The question here is at which biaxial strain in the (0001) plane the density of Mg2TiGeO6 (R3) reaches 4.35 g/cm³, to within 0.01 g/cm³. We answer it with rigid-ion Morse calculations in LAMMPS. Runs were not possible at arbitrary settings. We could use -3, -2, -1 and 0 % and no others.

We begin at 0 % and obtain 4.30 g/cm³.

The result so far is too low. Since stretching a crystal usually lowers its density, the next setting should lie on the side that corrects this, so we ran -1 %, which gave 4.36 g/cm³.

This meets the target within the tolerance, and the search stops here. All together, two runs were made.